## Selecting among crystals that contain mercury by their band gaps

I ask which of 10 crystals that contain mercury has a band gap of 1.2 eV, within 0.1 eV, and calculate the band gap one candidate at a time with HSE06+D3(BJ) in VASP. The geometries come from an earlier relaxation with PBEsol, not from the method used for the properties.

Below, the candidates are listed with their mean atomic mass, which is already known.

<table>
<tr><th>candidate</th><th>structure</th><th>mean atomic mass (u)</th></tr>
<tr><td>MgCdHg3Se5</td><td>Imm2</td><td>113.3</td></tr>
<tr><td>CdHgSeS</td><td>P3m1</td><td>106.0</td></tr>
<tr><td>AlGaHgTe4</td><td>I-4</td><td>115.4</td></tr>
<tr><td>Mg3HgSe4</td><td>Pm</td><td>73.7</td></tr>
<tr><td>Zn5HgS6</td><td>P3m1</td><td>60.0</td></tr>
<tr><td>HgSe</td><td>wurtzite</td><td>139.8</td></tr>
<tr><td>CdHgS2</td><td>F-43m</td><td>94.3</td></tr>
<tr><td>Zn3CdHgTe5</td><td>Cc</td><td>114.7</td></tr>
<tr><td>HgTe</td><td>zinc blende</td><td>164.1</td></tr>
<tr><td>Cd2HgSeS2</td><td>P3m1</td><td>94.8</td></tr>
</table>

I guide the selection by a trend seen in earlier results for crystals that contain mercury: a higher mean atomic mass mostly comes with a smaller band gap.

1. For the first candidate, Zn5HgS6, the calculation gives 2.1 eV.
2. The result exceeds the target. I therefore choose CdHgS2, whose mean atomic mass is higher at 94.3 u, and obtain 1.2 eV.

I therefore take this crystal as the one I was looking for, since its result meets the target within the tolerance. In total I made two runs.